The aim is to determine the biaxial strain in the (0001) plane at which the mean nearest-neighbour distance of Co3Sn2S2 (R-3m) reaches 2.3101 Å to within 0.0004 Å. The question is addressed through calculations with PBE in VASP. Runs were possible at -1, -0.5, 0, +0.5 and +1 % only, and the discussion below is confined to these settings.

Beginning at +0.5 %, the first run returns 2.3138 Å. At 0 %, the calculation gives 2.3118 Å. This setting was selected because the preceding value was too high and because stretching a crystal usually moves its atoms apart.

A straight line through the last two results reaches the target at about −0.42 %. The nearest available setting is −0.5 %, which gives 2.3100 Å. This lies within the tolerance, and the search therefore ends after three runs.